### Setting the volume per atom of Na2Se (antifluorite) through the pressure

I looked for the pressure at which the volume per atom of Na2Se (antifluorite) reaches 26.53 Å³, within 0.09 Å³, by calculating it with MACE-MPA-0 in MACE 0.3.16. Only 0, 0.5, 1 and 2 GPa can be used as settings.

At 1 GPa, the first calculation yields 25.85 Å³. At this point the result was too low. It is known that pressure lowers the volume per atom, so the next run used 0 GPa and gave 26.71 Å³. Since the results at 0 GPa and 1 GPa bracket the target, the next run was at 0.5 GPa, between the two. It yields 26.28 Å³. I could not find a setting within the tolerance. The target of 26.53 Å³ falls between the results for the adjacent settings 0 GPa and 0.5 GPa. The nearest result is that of 0 GPa, 26.71 Å³. Linear interpolation between the two gives an estimate of about 0.21 GPa for the target.